## In-plane stress of ZrHfS4 (P-3m1) as a function of biaxial strain in the (0001) plane

We look for the biaxial strain in the (0001) plane that brings the in-plane stress of ZrHfS4 (P-3m1) to -1.7 GPa. A deviation of 0.3 GPa is allowed. The method is LDA, in SIESTA. The available settings are -1.6, -0.8, +0.8 and +1.6 %, and no others.

At +1.6 %, the first run gives 2.7 GPa. So far the value is too high. Since more stretching needs more tensile stress, we move to +0.8 %. The result is 1.4 GPa.

A linear estimate from the last two runs gives about -1.11 %. The closest setting we can use is -0.8 %. The result is -1.5 GPa. That is close enough. The search took three runs.